We wanted to find the pressure at which SiS2 (Ibam) had a minimum direct gap of 2.82 eV, give or take 0.03 eV. For that we ran revPBE+D3(BJ) in CP2K. The geometries came from an earlier relaxation with PBE+D3(BJ). Only the settings 0, 2, 4 and 8 GPa are admissible for the calculations.

The first run, at 0 GPa, gave 3.03 eV. That first run, at the outermost setting, gave a value that was too high. Nothing lay past it, so we went the other way to 2 GPa, and the result was 2.89 eV. The direction was right, but we had not gone far enough. We continued to 8 GPa, which came out at 2.51 eV. We drew a straight line through the last two points, which hit the target near 3.1 GPa. We ran at 4 GPa, the closest setting we had, and got 2.82 eV. With 2.82 eV at 4 GPa, the target was met. That took four runs in total.